Finding the pressure that gives Ga4CdNiBi4 (C222) the wanted volume per atom

This entry searches for the pressure at which the volume per atom of Ga4CdNiBi4 (C222) is 22.270 Å³, allowing 0.080 Å³. PBEsol calculations in GPAW supply the values. For reference, the settings that can be run are 0, 1.5, 3 and 4.5 GPa. Values in between cannot be computed directly.

The first run, at 0 GPa, gives 23.948 Å³. So far the result is too high. It is known that pressure lowers the volume per atom. That points to 1.5 GPa as the next setting, and it gives 23.314 Å³. The straight line through the two latest points crosses the target at roughly 4.0 GPa. At 4.5 GPa, the nearest setting, the value is 22.320 Å³. With this result inside the tolerance, the search is complete after three runs.